Of 10 single layers, one is sought whose ionisation energy comes to 4.794 eV, within 0.100 eV. Each candidate is calculated in turn with PBE in ABINIT. Structural relaxation preceded these calculations and used PBEsol.

From earlier calculations, the candidates have the following values of band gap:

```json
[
  {"candidate": "BiSbI6", "band gap (eV)": 2.34},
  {"candidate": "AgBiCl4", "band gap (eV)": 1.71},
  {"candidate": "BiSbBr6", "band gap (eV)": 2.59},
  {"candidate": "InTe", "band gap (eV)": 1.29},
  {"candidate": "WTe2", "band gap (eV)": 1.23},
  {"candidate": "Sb2Te3", "band gap (eV)": 0.77},
  {"candidate": "MgCdCl4", "band gap (eV)": 4.32},
  {"candidate": "BiSbCl6", "band gap (eV)": 2.88},
  {"candidate": "AlBN2", "band gap (eV)": 3.31},
  {"candidate": "PbO", "band gap (eV)": 2.65}
]
```

Among single layers, a larger band gap has mostly gone with a higher ionisation energy in earlier results, and the search uses this as a guide. The calculation for BiSbCl6 comes first and yields 7.129 eV. Since the value lies above the target, Sb2Te3 is chosen next for its smaller band gap of 0.77 eV. It yields 4.797 eV. The result lies within the tolerance, so this crystal is the one sought. The search took two runs.